A target longitudinal speed of sound among crystals of space group I4/mmm that contain platinum

We look for a crystal among 13 crystals of space group I4/mmm that contain platinum whose longitudinal speed of sound is 4.77 km/s, to within 0.06 km/s. Candidates are calculated one by one with PBEsol in the unnamed plane-wave code. The table below gives the mean atomic mass of every candidate, which is known beforehand.

```
candidate,mean atomic mass (u)
Cu2AgPt,107.5
NbPt8,183.7
Al2Ni5Pt,67.8
NiCu2Pt,95.2
Ag3Pt,129.7
Co2Ni5Pt,75.8
Cu2PtRh,106.3
MnFe2Pt5,142.8
Co2NiPt5,144.0
NbAl5Pt2,77.2
CuPt8,180.5
PtRhIr2,170.6
Cr2Pd5Pt,103.9
```

For crystals of space group I4/mmm that contain platinum, earlier results suggest that a higher mean atomic mass usually comes with a lower longitudinal speed of sound, and the search follows this.

1. The search begins with Al2Ni5Pt, and the result is 5.92 km/s.
2. The result lies above the target, so the search moves to a higher mean atomic mass. MnFe2Pt5, at 142.8 u, gives 4.63 km/s.
3. Drawing a straight line through the last two results, we expect the target near a mean atomic mass of 134.7 u. Ag3Pt, with 129.7 u, is the nearest remaining candidate and gives 3.98 km/s.
4. The result for Ag3Pt moved away from the target, against the rule of thumb, so the mean atomic mass is not all that counts. The search continues. Since the value falls short of the target, Co2Ni5Pt was taken next because of its lower mean atomic mass of 75.8 u. The result is 5.84 km/s.
5. A linear estimate from the last two results points to a mean atomic mass of about 106.8 u. The closest candidate left is Cu2PtRh, at 106.3 u. It gives 4.77 km/s.

This is the crystal we were looking for, and the search ends here.